Search over biaxial strain in the (001) plane for a chosen minimum direct gap of KTaO3 (cubic perovskite)

The question here is which biaxial strain in the (001) plane brings the minimum direct gap of KTaO3 (cubic perovskite) to 2.856 eV, within 0.009 eV. I ran rSCAN in Quantum ESPRESSO 7.5 to find it. The crystal structures were relaxed beforehand with PBEsol, not with the method used here. The available runs cover -1.6, -0.8, 0, +0.8 and +1.6 % and nothing in between.

At 0 % the result is 2.874 eV. That is too high, and one run does not tell me which way to go, so I try +1.6 % next. It gives 2.786 eV. The target sits between the values at 0 % and +1.6 %. At +0.8 %, in between, I get 2.831 eV. The search ends without a match. The target, 2.856 eV, falls between the results for the neighbouring settings 0 % and +0.8 %, and neither of them is close enough. I list 0 % as the nearest, with 2.874 eV. Interpolating linearly between the two, I would expect the target at about +0.33 %.